### Search among crystals that contain bromine for a target band gap

Among 13 crystals that contain bromine, a band gap of 3.389 eV (tolerance 0.200 eV) is sought. Each candidate is calculated in turn with G0W0@PBE using ABINIT. Structure relaxation was done separately, with PBEsol, before these calculations. The following table gives the known mean atomic mass of every candidate.

| candidate | structure | mean atomic mass (u) |
|---|---|---|
| CaBrCl | P2/m | 51.81 |
| CsGeBr3 | R3m | 89.05 |
| RbPbBr3 | cubic perovskite | 106.48 |
| NaInBrCl | P4mm | 63.29 |
| LiBr | wurtzite | 43.42 |
| CsPbIBr2 | P4/mmm | 125.36 |
| RbBr | zinc blende | 82.69 |
| NaBr | rock salt | 51.45 |
| CsPbI2Br | Pmmm | 134.76 |
| TlGeI2Br | Cm | 122.14 |
| RbBr | CsCl type | 82.69 |
| Cs3BrCl2 | P-6m2 | 91.59 |
| RbBr | P6_3/mmc | 82.69 |

In earlier results for crystals that contain bromine, the band gap is mostly smaller when the mean atomic mass is higher. This is used to choose the next candidate.

1. For CsGeBr3, the first candidate, the band gap comes out as 1.219 eV.
2. The result falls short of the target. Next is a crystal with a lower mean atomic mass, NaInBrCl (63.29 u), which gives 3.399 eV.

NaInBrCl gives 3.399 eV, which meets the target of 3.389 eV. The search took two runs.